For Ru (hcp), the question is which biaxial strain in the (0001) plane gives a density of 12.018 g/cm³, to within 0.020 g/cm³. It is answered with PET-MAD-S 1.6 calculations in UPET. No settings other than 0, +0.75, +1.5 and +2.25 % are available for calculation.

First run: 12.418 g/cm³ at 0 %. With the result too high and given that stretching a crystal usually lowers its density, the search moves to +1.5 %: 12.141 g/cm³.

From the last two runs, a linear estimate places the target at roughly +2.17 %. The run at +2.25 %, the nearest setting, yields 12.007 g/cm³. That meets the target of 12.018 g/cm³ within the tolerance, and the search stops after three runs.